**Searching crystals of space group Cmcm that contain nitrogen for a target band gap**

Which of 15 crystals of space group Cmcm that contain nitrogen has a band gap of 0.65 eV, within 0.10 eV? The band gap is calculated for one candidate at a time with PBEsol in Quantum ESPRESSO 7.5. The following table gives the mean nearest-neighbour distance of the candidates, as obtained in earlier calculations.

| candidate | mean nearest-neighbour distance (Å) |
|---|---|
| BiCN2F | 1.6832 |
| ScZrHf2N | 2.3609 |
| Ca2AuN | 2.4912 |
| VPb3N3 | 2.0916 |
| Sc2InN3 | 2.1301 |
| Ca3VN3 | 2.0657 |
| Nb3N5 | 1.9828 |
| Ti2NbN3 | 2.1031 |
| LaCN2F | 1.7571 |
| Zr3N2O3 | 2.0963 |
| ScZr3N | 2.3691 |
| Ti3N2O3 | 1.9515 |
| Ta3N5 | 1.9947 |
| Zr2HfN3 | 2.2476 |
| SrCaZnN2 | 2.0653 |

Previous results for crystals of space group Cmcm that contain nitrogen point to a common trend, in which candidates with a larger mean nearest-neighbour distance mostly have a smaller band gap. This trend is used to pick the next candidate.

For the first candidate, VPb3N3, the calculation gives 0.00 eV. Because the value is too low, the search turns to Ti3N2O3, which has a smaller mean nearest-neighbour distance (1.9515 Å). The calculation gives 1.50 eV. By a straight line through the two latest results, the target lies near a mean nearest-neighbour distance of 2.0309 Å. So next is SrCaZnN2, at 2.0653 Å: 0.89 eV. The last result exceeds the target, so Ca3VN3 is calculated next, with a larger mean nearest-neighbour distance of 2.0657 Å. It gives 0.57 eV. The search is complete after four runs, because this crystal matches the target within the tolerance.